**In search of the right strain along [001] under uniaxial stress: the minimum direct gap of WMoO6 (Pmm2)**

The aim here is to find the strain along [001] under uniaxial stress at which WMoO6 (Pmm2) attains a minimum direct gap of 0.622 eV, to within 0.007 eV. The answer comes from calculations with PBEsol, run in Quantum ESPRESSO 7.5. Within this study, a crystal can be computed at -0.75, 0, +0.75 and +1.5 % only.

A first calculation at +1.5 % yields 0.668 eV. Since the first run already used an extreme setting and its result came out too high, there was no choice about the direction of the next step. That step was 0 %, with a result of 0.602 eV.

A straight line through the previous two results meets the target at approximately +0.45 %. Running at the nearest available setting, +0.75 %, gives 0.635 eV. The search ended without a match. The target of 0.622 eV falls between the results for the adjacent settings 0 % and +0.75 %, but both miss it by more than the tolerance allows. The nearest result came from +0.75 %, with 0.635 eV. Interpolating linearly between the two suggests the target would be reached at about +0.45 %.